Pressure needed for a chosen mean nearest-neighbour distance in ScAl2BiO6 (I-42m)

Which pressure brings the mean nearest-neighbour distance of ScAl2BiO6 (I-42m) to 1.9642 Å? We accept results within 0.0010 Å. Each run is done with SevenNet at the SevenNet-0 level. Runs are only possible at 0, 2.5, 5, 7.5 and 10 GPa.

The search begins at 0 GPa, with a result of 1.9775 Å. The last result is too high. The relevant physics is that pressure usually brings the atoms closer together. 2.5 GPa lies on the side this suggests. Its result is 1.9705 Å. A straight line through the last two points hits the target near 4.7 GPa. Running at 5 GPa, the closest setting, gives 1.9640 Å. This matches 1.9642 Å within the tolerance. No further runs are needed.

The runs above are summed up in the next table. Rows follow the order of the runs.

```
pressure (GPa),mean nearest-neighbour distance (Å)
0,1.9775
2.5,1.9705
5,1.9640
```